The question is which of 10 crystals of two elements reaches an electronic permittivity of 3.2, give or take 0.2. Each candidate gets its own PBE calculation in VASP. Here is the band gap of each candidate, from earlier calculations:

| candidate | structure | band gap (eV) |
|---|---|---|
| SiO2 | fluorite | 1.7 |
| ZnF2 | P4_2/mnm | 3.4 |
| YF3 | ReO3 type | 7.2 |
| SiC7 | P-43m | 2.7 |
| Li3P | P6/mmm | 1.0 |
| SiO2 | C2 | 5.6 |
| Sc2O3 | R-3c | 4.1 |
| GeO2 | P6_322 | 3.1 |
| CdS | rock salt | 0.2 |
| MgO | P4_2/mnm | 3.4 |

Here's a helpful pattern: among crystals of two elements, the band gap and the electronic permittivity tend to move in opposite directions. A larger band gap mostly means a lower electronic permittivity.

First up is CdS: 9.1.

The value being too high, the search turns to SiO2 (C2), which has a larger band gap (5.6 eV). Its calculated value is 2.0.

Fitting a straight line through the last two results, we'd want a band gap of roughly 4.7 eV. Sc2O3 comes closest among the rest at 4.1 eV. It gives 4.8.

Think of it as a window on band gap, from 4.1 eV up to 5.6 eV. The results so far, together with the rule behind the search, say the crystal for 3.2 belongs in there. No candidate we still have untried is inside the window. SiO2 (C2) is the closest, with 2.0.